# A target electron affinity sought within films that contain silicon

Which of 15 films that contain silicon has an electron affinity of 2.7 eV, to within 0.1 eV? Candidates are calculated one after another with SCAN in VASP 6.6.1. The structural parameters on which these values rest were obtained in an earlier relaxation with r2SCAN.

The table below shows the band gap of each candidate, as obtained in earlier calculations.

| candidate | crystal structure | film | band gap (eV) |
|---|---|---|---|
| GeSiC2(100) | P-4m2 | 7.9 Å, H-capped | 2.43 |
| Si2N2O(110) | Cmc2_1 | 18.9 Å | 4.27 |
| SiO2(110) | C222_1 | 4.4 Å | 6.34 |
| Si3Ge(010) | Pmc2_1 | 20.1 Å, H-capped | 0.79 |
| Si4GeSn(11-20) | P3m1 | 8.1 Å, H-capped | 1.42 |
| Al2SiGeO7(010) | Cm | 7.8 Å | 3.53 |
| Ge2SiN4(010) | P2_1/m | 4.5 Å | 0.71 |
| SiC(110) | zinc blende | 7.7 Å, H-capped | 2.43 |
| ZrSiGe2O8(010) | Cmmm | 9.6 Å | 2.37 |
| SiGe(10-10) | wurtzite | 16.9 Å, H-capped | 0.85 |
| Si3Sn(100) | P2/m | 17.1 Å, H-capped | 0.55 |
| SiGeO4(001) | P2_1/c | 9.4 Å | 3.28 |
| SiSn(010) | Imm2 | 11.1 Å, H-capped | 0.93 |
| ZrSiSe(100) | P4/nmm | 7.2 Å | 0.21 |
| TiSiO4(010) | Pmc2_1 | 15.3 Å | 3.47 |

Previous results for films that contain silicon suggest that the electron affinity is mostly smaller when the band gap is larger, and the candidates are chosen accordingly.

Al2SiGeO7(010) is taken as the starting candidate, and its electron affinity is found to be 4.2 eV.

With the value too high, SiO2(110) is chosen next for its larger band gap of 6.34 eV. The calculation returns 2.4 eV.

This lies below the target. With its smaller band gap of 4.27 eV, Si2N2O(110) is calculated next and gives 2.7 eV.

This lies within the tolerance around the target of 2.7 eV, so this crystal is the one sought. The search required three runs.